We look for the biaxial strain in the (001) plane that gives Cr2Tl (I4/mmm) an in-plane stress of -2.11 GPa, within 0.60 GPa. Each run is a PBEsol calculation in the unnamed code. Runs were possible at a fixed set of settings only. These were -3, -1.5, +1.5 and +3 %.

We start at -3 %. The result is -4.94 GPa. It is known that more stretching needs more tensile stress. With the value too low, the search turns to -1.5 %. The result there is -2.24 GPa. The target is reached, and the search ends after two runs.